At which strain along [100] under uniaxial stress does the minimum direct gap of MgSiN2 (Pna2_1) come to 4.31 eV, within 0.01 eV? This is determined with PBEsol in SIESTA 5.4.2. The calculations use structures previously relaxed with PBE. Calculations are available only at -2, -1, 0, +1 and +2 %.

A first run at +1 % gives 4.36 eV. This exceeds the target, and a single point does not show which way to move. A run at +2 % gives 4.30 eV. This meets the target within tolerance, which ends the search. An interpolation between the runs puts exactly 4.31 eV at about +1.83 %.